Search over pressure for a target lattice parameter b in HfTi2NbO8 (Pmmm)

The question addressed here is what pressure gives HfTi2NbO8 (Pmmm) a lattice parameter b of 6.607 Å, within 0.007 Å. It is answered by a sequence of PBEsol calculations in GPAW 26.7.0. Calculations are available only at the following settings: 0, 4, 8 and 16 GPa.

At 0 GPa, the initial calculation yields 6.647 Å. So far the result is too high. It is known that pressure usually shortens the lattice parameters. The search therefore moves to 4 GPa, which yields 6.605 Å. The deviation from the target is within the tolerance, and the search stops here. An interpolation between the calculated points places the exact value of 6.607 Å at roughly 3.81 GPa.